We ask at which biaxial strain in the (0001) plane the minimum direct gap of BaSrZr2O6 (R3m) reaches 3.234 eV, within 0.010 eV. PBE calculations in CP2K 2026.2 answer this. Structural relaxation was done separately, with PBEsol. Calculations are available only at 0, +0.75, +1.5 and +2.25 %.

We start at 0 %. This gives 3.293 eV. The search began at an end of the available settings. That result exceeds the target. The next candidate is +1.5 %, on the only side left. It yields 3.118 eV. A linear estimate from the last two runs gives about +0.51 %. We run at +0.75 %, the closest setting, and obtain 3.233 eV. At +0.75 %, the result is 3.233 eV. This is within the tolerance. The search needed three runs.